For TaNbS5 (Imma), the goal is a mean nearest-neighbour distance of 2.3317 Å within 0.0006 Å, and the pressure that gives it is sought through PBE calculations in CP2K 2026.2. Runs are possible at 0, 0.5, 1, 1.5 and 2 GPa only, so the answer has to be one of these settings.

A first run is made at 0 GPa and gives 2.3419 Å.

With the value too high, the choice of the next setting follows from the fact that pressure usually brings the atoms closer together. It is 1 GPa, with a result of 2.3360 Å.

The last two runs, joined by a straight line, point to about 1.73 GPa. The run is made at 1.5 GPa, the nearest available setting, with a result of 2.3331 Å.

The direction was right, the distance not. At 2 GPa, further on, the result is 2.3302 Å.

Between 1.5 GPa and 2 GPa, two neighbouring settings, the result passes through 2.3317 Å, but neither one lies within the tolerance. The nearest result is 2.3331 Å for 1.5 GPa. A straight line between them would reach the target at roughly 1.74 GPa.